A target lattice parameter a of 3.61 Å, with a tolerance of 0.01 Å, is set for NbReTe4 (P3m1). The required pressure is located by calculations with rev-vdW-DF2 in VASP. Runs are possible only at the following settings: 0, 1.5, 3 and 6 GPa.

The first run, at 0 GPa, gives 3.66 Å. Because pressure usually shortens the lattice parameters, and the value so far is too high, the search was moved to 3 GPa. A value of 3.53 Å was found. A straight line through the last two runs reaches the target at about 1.2 GPa. The nearest available setting, 1.5 GPa, gives 3.61 Å. The tolerance is met, and the search is concluded after three runs.

All runs described above are listed below in the order in which they were made.

```
pressure (GPa)	a (Å)
0	3.66
3	3.53
1.5	3.61
```